Selecting from crystals of space group Cmmm by density of states near the Fermi level

One candidate at a time, the density of states near the Fermi level is calculated with LDA in SIESTA until one of 10 crystals of space group Cmmm gives 1.23 states/eV per atom within 0.02 states/eV per atom. Structures: relaxed with r2SCAN before these calculations. Each candidate's mean atomic mass is already available:

| candidate | mean atomic mass (u) |
|---|---|
| SrCu2O3 | 43.78 |
| IrW | 188.03 |
| VWSi4 | 57.85 |
| Al3Pt5 | 132.04 |
| TaNbMo4 | 109.61 |
| Hf4CN | 123.33 |
| Al3Ni5 | 46.80 |
| PtIr | 193.65 |
| NbWO4 | 56.79 |
| Al3Pd5 | 76.63 |

For crystals of space group Cmmm, mean atomic mass and density of states near the Fermi level have mostly risen together in earlier results: a higher mean atomic mass, a higher density of states near the Fermi level. Candidates are picked accordingly. Run 1: Al3Pt5. Result 0.32 states/eV per atom. Since the value is below the target, PtIr follows, with its higher mean atomic mass of 193.65 u. It gives 1.24 states/eV per atom. This crystal is the one sought. Search complete.